Which of 11 crystals of space group P3m1 that contain nitrogen has an effective hole mass of 0.36 mₑ, within 0.06 mₑ? Candidates were calculated one at a time with PBEsol in ABINIT 10.8.3. Each candidate's band gap, known from previous calculations, is shown in the table below.

| candidate | band gap (eV) |
|---|---|
| Al2GaIn3N6 | 0.6 |
| GaBN2 | 3.3 |
| YScAl2In2N6 | 1.4 |
| InBN2 | 0.8 |
| AlBN2 | 4.0 |
| ScAlN2 | 3.1 |
| AlGa2In3N6 | 0.5 |
| YScGaN3 | 0.7 |
| ScAl2N3 | 2.8 |
| Al3Ga2InN6 | 1.0 |
| Al5GaN6 | 3.4 |

For crystals of space group P3m1 that contain nitrogen, a larger band gap had mostly gone with a larger effective hole mass in earlier results, and this was used to decide which candidate to try.

1. First, Al3Ga2InN6 was calculated: 0.66 mₑ.
2. Being too high, the result pointed to a smaller band gap. AlGa2In3N6 (0.5 eV) was calculated next and gave 0.27 mₑ.
3. Drawing a straight line through the last two results gave a band gap of about 0.6 eV. Al2GaIn3N6, at 0.6 eV, was closest among those left and gave 0.33 mₑ.

This was the crystal that was sought, and the search stopped after three runs.